Using UPET with PET-MAD-S 1.6, we search for the biaxial strain in the (001) plane giving ScCu2 (I4/mmm) a mean nearest-neighbour distance of 2.638 Å, within 0.002 Å. Only the settings -1.6, -0.8, 0, +0.8 and +1.6 % are available for runs.

A first run at 0 % returns 2.647 Å.

It is known that stretching a crystal usually moves its atoms apart. As the current value is too high, the search moves to -0.8 % and obtains 2.637 Å. This lies within the tolerance of the target, so the search ends after two runs.